We search 12 crystals that contain tantalum for a Young's modulus of 286.0 GPa. The tolerance is 10.0 GPa. Candidates are calculated one at a time with MACE-MPA-0 in MACE.

Earlier calculations give the volume per atom of each candidate. The table lists these values.

| candidate | structure | volume per atom (Å³) |
|---|---|---|
| Y2TaNbO8 | P1 | 12.401 |
| TaMnB4 | R3m | 8.804 |
| Li2TaOsO6 | R3 | 10.670 |
| TaNbB2O8 | I-4m2 | 9.133 |
| TaTe4 | P4/mcc | 29.775 |
| ZrTa2N3 | I4/mmm | 11.493 |
| Ta3W4 | C2/m | 16.900 |
| TiTaAl2 | C2/m | 16.314 |
| TaNb3N4 | P-6m2 | 10.855 |
| Ta4Co2WMo | P4/mmm | 15.618 |
| TiTaNbRu3 | P4mm | 15.598 |
| Ti4TaNbAl9Mo | Pmmm | 15.988 |

We know something from earlier results. In crystals that contain tantalum, the Young's modulus is mostly lower when the volume per atom is larger. The search uses this.

The search begins with Y2TaNbO8, which gives 182.8 GPa. Too low. The next choice is TaMnB4, whose volume per atom is smaller, at 8.804 Å³. Its result is 456.5 GPa. Linear estimate from the last two results: volume per atom about 11.045 Å³. Closest remaining candidate TaNb3N4 (10.855 Å³) gives 464.2 GPa. This goes against the rule of thumb: TaNb3N4 lies further from the target. The volume per atom alone does not decide the outcome. We go on. We are above the target. We pick a crystal with a larger volume per atom. That is ZrTa2N3, with 11.493 Å³, and it gives 295.7 GPa. This is the crystal we wanted. No further candidates are needed.